Calculations with PBEsol+D3(BJ) in SIESTA are used to find the pressure at which the lattice parameter c of AlIn4Sb5 (Imm2) comes to 6.3013 Å, within 0.0040 Å. Runs are possible at 0, 0.5, 1, 1.5 and 2 GPa, and not at any setting in between.

The result of the first run, at 0 GPa, is 6.3834 Å. It is known that pressure usually shortens the lattice parameters. As the value obtained so far is too high, the search moves to 1 GPa, and the result there is 6.3427 Å. A straight line through the last two runs reaches the target at about 2.02 GPa. The nearest available setting is 2 GPa, which gives 6.3022 Å. This is within the tolerance of the target, so the search ends after three runs.